**Biaxial strain in the (100) plane as a means of setting the in-plane stress of GaCuSeS (Cc)**

The aim is to identify the biaxial strain in the (100) plane for which GaCuSeS (Cc) exhibits an in-plane stress of -1.8 GPa within 0.3 GPa. The calculations employ PET-MAD-S 1.6 as implemented in UPET 0.3.1. Calculations could be carried out only at -2.4, -1.2, +1.2 and +2.4 %.

A first calculation is made at +2.4 %, giving 3.2 GPa.

The value obtained so far is too high. Since more stretching needs more tensile stress, the next run used +1.2 %, which gave 1.6 GPa.

A linear estimate based on the last two runs places the target near -1.3 %. The closest available setting is -1.2 %, which yields -1.7 GPa.

This falls within the tolerance, and the search is accordingly concluded.